**Search over strain along [001] under uniaxial stress for a target transverse strain of MgZn3O4 (Pm)**

For MgZn3O4 (Pm), the strain along [001] under uniaxial stress is varied until the transverse strain comes to −0.42 %, within 0.06 %. The calculations use PBEsol in SIESTA. Only the settings -1.5, -0.75, +0.75 and +1.5 % are available for runs.

Run 1, at −0.75 %: 0.31 %.

The current value is too high. Since a crystal that is stretched in one direction usually shrinks across it, the next run uses +0.75 %, which gives −0.30 %.

Not yet far enough. The search continues to +1.5 %, where the result is −0.59 %.

+0.75 % and +1.5 % are adjacent and their results straddle −0.42 %. Neither is close enough. +0.75 % gives the smaller deviation, with −0.30 %. On a straight line, −0.42 % would be reached at about +1.06 %.